**A screen of crystals of space group P31m that contain nitrogen by maximum zone-centre phonon frequency without LO shift**

The question is which of 9 crystals of space group P31m that contain nitrogen has a maximum zone-centre phonon frequency without LO shift of 601.7 cm⁻¹, within 5.0 cm⁻¹. To answer it, the maximum zone-centre phonon frequency without LO shift is calculated with PBEsol in VASP, one candidate after the other. Earlier calculations give the bulk modulus for every candidate, as shown in the table.

| candidate | bulk modulus (GPa) |
|---|---|
| AlGa3In2N6 | 171.0 |
| Y3Al2InN6 | 133.2 |
| Al6P5N | 98.6 |
| In6As5N | 63.6 |
| Al2Ga3InN6 | 183.0 |
| Sc3Al2InN6 | 151.3 |
| Sc2Al3InN6 | 164.9 |
| Sc5AlN6 | 171.3 |
| Al5GaN6 | 200.1 |

For crystals of space group P31m that contain nitrogen, earlier results suggest that the bulk modulus and the maximum zone-centre phonon frequency without LO shift tend to rise together. Candidates with a higher bulk modulus are therefore expected to have a higher maximum zone-centre phonon frequency without LO shift.

We start with Sc2Al3InN6, which gives 690.5 cm⁻¹.

This is too high, so a crystal with a lower bulk modulus is tried next: Y3Al2InN6, whose bulk modulus is 133.2 GPa. It gives 681.9 cm⁻¹.

Too high. A lower bulk modulus should help, so Al6P5N (98.6 GPa) comes next and yields 602.9 cm⁻¹.

The search is complete. The 602.9 cm⁻¹ found for Al6P5N lies within the tolerance.